This section searches 15 crystals with the Heusler structure for an elastic constant C11 of 83.89 GPa within 10.00 GPa, calculating one candidate after another with PBE in VASP. The volume per atom of each candidate is known from earlier calculations and is listed below.

| candidate | volume per atom (Å³) |
|---|---|
| MnTlNi2 | 14.44 |
| Li2LaAl | 21.29 |
| Ta2OsMo | 16.45 |
| MgCdAg2 | 18.94 |
| TiTaRu2 | 15.31 |
| Al2FeCo | 11.68 |
| Li2TlPb | 22.01 |
| ScInCu2 | 16.61 |
| ZrCu2Hg | 16.48 |
| MgAlAg2 | 17.34 |
| MnRh2Sn | 15.58 |
| CoRu2Sn | 14.86 |
| AlFeCo2 | 11.55 |
| TiGa2Ag | 16.77 |
| LiMg2Ag | 18.62 |

Earlier results for crystals with the Heusler structure show that those with a larger volume per atom mostly have a lower elastic constant C11. This guides the choice of the next candidate. The first candidate is Ta2OsMo, with an elastic constant C11 of 495.89 GPa. The value is above the target, which calls for a larger volume per atom. Li2LaAl, at 21.29 Å³, gives 72.09 GPa. Too low. Next: MgCdAg2, with a smaller volume per atom (18.94 Å³). Result: 77.34 GPa. The tolerance is met, and this crystal is the one looked for. The search took three runs.